Our goal is a crystal with an effective hole mass of 0.691 mₑ, allowing 0.020 mₑ either way. There are 10 crystals that contain molybdenum to choose from, and each calculation, done with PBE+D3(BJ) in VASP, covers one of them.

We start from the minimum direct gap of the candidates, which earlier calculations provide:

```
candidate	minimum direct gap (eV)
WMoS4 (Pmma)	1.4
MoSeS (C2/m)	1.3
Mo3Se5S (Cm)	1.4
WMoTe2Se2 (Imm2)	0.9
MoSeS (P6_3mc)	1.6
Mo3Te2Se3S (Cm)	1.2
WMoS4 (Pmmn)	1.4
Mo4SeS7 (Cm)	1.4
WMo3Se4S4 (Pm)	1.2
Mo2Se3S (Cm)	1.3
```

Among crystals that contain molybdenum, a larger minimum direct gap has mostly gone with a smaller effective hole mass in earlier results, which tells us where to look.

The first candidate is WMo3Se4S4. Its effective hole mass comes out as 0.828 mₑ. Since the result exceeds the target, the next candidate has a larger minimum direct gap. This is MoSeS (C2/m) (1.3 eV), which gives 0.842 mₑ. So MoSeS (C2/m) did not behave as the rule of thumb predicts. The minimum direct gap does not tell the whole story, but we continue the search. Since the result exceeds the target, the next candidate has a larger minimum direct gap. This is WMoS4 (Pmma) (1.4 eV), which gives 0.682 mₑ. This crystal fits the target, and the search is done.